At what strain along [0001] under uniaxial stress does the maximum zone-centre phonon frequency without LO shift of YAlO3 (R-3c) reach 758 cm⁻¹, to within 1 cm⁻¹? This is answered with a series of PET-OMat-S calculations in UPET. Runs are possible at -3.6, -2.4, -1.2 and 0 % and at no other setting.

We start at 0 %, which gives 739 cm⁻¹. With the first run at the limit of the range giving too low a value, the remaining settings all lie on one side of it. Of these, −1.2 % is taken next. The result is 747 cm⁻¹.

A straight line through the last two runs reaches the target at about −2.8 %. The nearest available setting is −2.4 %, which gives 755 cm⁻¹. This moves towards the target without reaching it. Continuing in the same direction, −3.6 % gives 762 cm⁻¹. The workflow reports no suitable setting. The target, 758 cm⁻¹, falls between the results of the adjacent settings −3.6 % and −2.4 %, and neither is within the tolerance. −2.4 % is the closer, giving 755 cm⁻¹. A linear estimate puts the crossing at about −2.9 %.